Which of 9 crystals of space group I4/mmm that contain hydrogen has a bulk modulus of 23.61 GPa, within a tolerance of 5.00 GPa? To answer this, the bulk modulus of individual candidates is calculated in turn with PBEsol in Quantum ESPRESSO 7.5. Previous calculations have established the volume per atom of each candidate. The table below presents these values.

| candidate | volume per atom (Å³) |
|---|---|
| ZrH2 | 8.9 |
| Zr3TiH8 | 8.5 |
| Cs5KTe2H2 | 37.2 |
| HfTi3H8 | 7.4 |
| ZrTi3H8 | 7.5 |
| TiH2 | 7.0 |
| Na2PtH4 | 12.8 |
| HfH2 | 8.5 |
| Hf3TiH8 | 8.1 |

Earlier results for crystals of space group I4/mmm that contain hydrogen show that those with a larger volume per atom mostly have a lower bulk modulus. This tendency guides the choice of candidates here. Starting with Hf3TiH8, the calculated bulk modulus is 153.07 GPa. This value is too high, so a crystal with a larger volume per atom is considered next: Cs5KTe2H2, whose volume per atom is 37.2 Å³. It gives 13.59 GPa. To raise the result, a candidate with a smaller volume per atom is selected, namely Na2PtH4 (12.8 Å³). It yields 25.15 GPa. As this value is within the tolerance of the target, the search is concluded, and this crystal is the one sought.